For 8 single layers that contain chlorine, the effective hole mass is computed one by one with PBE using VASP 6.6.1, until a value of 0.47 mₑ within 0.03 mₑ is found. Earlier calculations have given the minimum direct gap for every candidate. These values are collected below.

\begin{tabular}{lr}
\hline
candidate & minimum direct gap (eV) \\
\hline
Ga2NCl & 2.146 \\
In2NCl & 0.906 \\
YInSe2Cl2 & 2.436 \\
PbCl2 & 3.674 \\
InCl & 2.808 \\
AuCl & 2.378 \\
Al2NCl & 2.634 \\
MgCl2 & 5.995 \\
\hline
\end{tabular}

The choice is guided by earlier results for single layers that contain chlorine, in which the effective hole mass is mostly larger where the minimum direct gap is larger.

A first calculation is made for AuCl, giving 0.52 mₑ. Since the result is too high, a smaller minimum direct gap is required. The candidate Ga2NCl (2.146 eV) gives 0.47 mₑ. The target, 0.47 mₑ, is met by this crystal, which is therefore the one sought.